Finding the biaxial strain in the (001) plane that gives ZnSe (zinc blende) a chosen basal-plane lattice thermal conductivity at 300 K

For ZnSe (zinc blende), we search for the biaxial strain in the (001) plane that brings the basal-plane lattice thermal conductivity at 300 K to 18.30 W/(m K), allowing a deviation of 0.06 W/(m K). All runs use PBEsol in VASP 6.6.1. Only the following settings are available for runs: -1.5, -0.75, +0.75 and +1.5 %.

The run at −0.75 % comes first and gives 19.55 W/(m K).

The value is above the target. With only one run we do not yet know the direction, so we try +1.5 % and obtain 18.34 W/(m K).

Since this is within the tolerance, the search is finished after two runs.